The task is to find the pressure that puts the effective hole mass of CaSnB2O6 (R-3) at 2.403 mₑ, with a tolerance of 0.010 mₑ. We calculate with PBEsol, using VASP. The available settings are 0, 3, 6 and 12 GPa. There are no runs at any other setting.

We start at 0 GPa. That gives 2.440 mₑ. We started at one end of the settings and landed too high. So the search continues on the only side left, with 6 GPa, giving 2.337 mₑ. A straight line through the last two runs reaches the target at about 2.2 GPa. The nearest available setting is 3 GPa, which gives 2.380 mₑ. No available setting hits 2.403 mₑ within the tolerance. The two neighbours 0 GPa and 3 GPa bracket it, and of these 3 GPa is closer, at 2.380 mₑ. Linear interpolation between them puts the target at about 1.8 GPa.